# Finding the biaxial strain in the (11-20) plane that gives Cr2Si (P-3m1) a chosen volume per atom

Here we look for the biaxial strain in the (11-20) plane at which the volume per atom of Cr2Si (P-3m1) equals 11.58 Å³, within 0.02 Å³, based on PET-OMat-S calculations in UPET 0.3.1. Runs are available only at the following settings: -2.4, -1.6, -0.8 and 0 %.

The first run, at 0 %, gives 11.97 Å³. The value so far is too high. Since stretching a crystal usually gives it more volume, the next setting to try is -1.6 %, and it gives 11.71 Å³.

A straight line through the last two runs reaches the target at about -2.40 %. The nearest available setting is -2.4 %, which gives 11.59 Å³. That is within the tolerance, so the search ends here.